The question is which pressure gives ScInO3 (R32) a lattice parameter c of 14.43 Å, with a tolerance of 0.02 Å. MACE-MPA-0 calculations in MACE 0.3.16 settle it. Only the settings 0, 2, 4, 6 and 8 GPa are available for calculation, and no values in between can be run.

A first run at 0 GPa yields 14.73 Å. It is known that pressure usually shortens the lattice parameters. Because the current value is too high, the next run used 4 GPa and obtained 14.57 Å.

A straight line through the last two runs reaches the target at about 7.5 GPa. The nearest available setting, 8 GPa, gives 14.42 Å. Since the result is within the tolerance, the search ends.